Out of 11 crystals that contain molybdenum, we look for one with a shear modulus of 189.16 GPa, within 7.00 GPa, and compute the shear modulus one candidate at a time with r2SCAN in the unnamed code.

Here is the volume per atom for each candidate, taken from earlier calculations.

| candidate | structure | volume per atom (Å³) |
|---|---|---|
| WMoC | I-4m2 | 12.30 |
| TiCo6Mo | P-6m2 | 11.13 |
| TaMo3C4 | Pm-3m | 10.56 |
| MoN | WC type | 10.07 |
| Ta3Mo3CN5 | P2 | 10.49 |
| Ta4NbMo | C2/m | 17.62 |
| PtWMo2 | P4/mmm | 15.45 |
| Ti3Al2Mo3 | R32 | 15.69 |
| HfMoN | P3m1 | 13.69 |
| Ta2Mo3 | R-3m | 16.48 |
| W2MoC3 | P-6m2 | 10.39 |

Among crystals that contain molybdenum, a larger volume per atom mostly goes with a lower shear modulus, judging by earlier results. That guides our choice here.

We start with Ti3Al2Mo3, and its shear modulus comes out at 62.60 GPa.

Since we're below the target, we try W2MoC3, with its smaller volume per atom of 10.39 Å³. It gives 277.46 GPa.

The linear estimate from our last two results points to a volume per atom of about 12.57 Å³. We take WMoC, nearest at 12.30 Å³, and get 187.44 GPa.

With 187.44 GPa, WMoC meets the target of 189.16 GPa, and we stop.